Which biaxial strain in the (0001) plane brings the density of K4HgP2 (R-3m) to 2.851 g/cm³, give or take 0.005 g/cm³? The answer comes from PBEsol calculations in VASP 6.6.1. The data set covers 0, +0.8, +1.6 and +2.4 % and no intermediate settings.

First, at +2.4 %: 2.739 g/cm³. The value so far is too low. Since stretching a crystal usually lowers its density, the next run uses +0.8 %, which gives 2.811 g/cm³. Following a straight line through the last two points, the target should be reached near −0.09 %. At 0 %, the closest available setting, the result is 2.848 g/cm³. That result is close enough to 2.851 g/cm³, and the search stops after three runs.